This search runs through 14 crystals of the CsCl type, one PBE calculation in VASP at a time, until a density of 14.3 g/cm³, within 0.4 g/cm³, turns up. The following table gives the known mean atomic mass of each candidate.

\begin{tabular}{lr}
\hline
candidate & mean atomic mass (u) \\
\hline
ZnH & 33.19 \\
MgRh & 63.61 \\
MnSi & 41.51 \\
GaN & 41.87 \\
SrTi & 67.74 \\
LiSm & 78.65 \\
CuAu & 130.26 \\
OsBr & 135.07 \\
ScBi & 126.97 \\
NaLu & 98.98 \\
NaB & 16.90 \\
AsO & 45.46 \\
LaAg & 123.39 \\
GaCo & 64.33 \\
\hline
\end{tabular}

Earlier results for crystals of the CsCl type show that those with a higher mean atomic mass mostly have a higher density as well. This trend guides the choice of candidates.

We begin with ZnH, which gives 5.5 g/cm³.

Since the value lies below the target, we choose CuAu for its higher mean atomic mass, 130.26 u. Its result is 14.4 g/cm³.

This crystal fits the target, and the search finishes after two runs.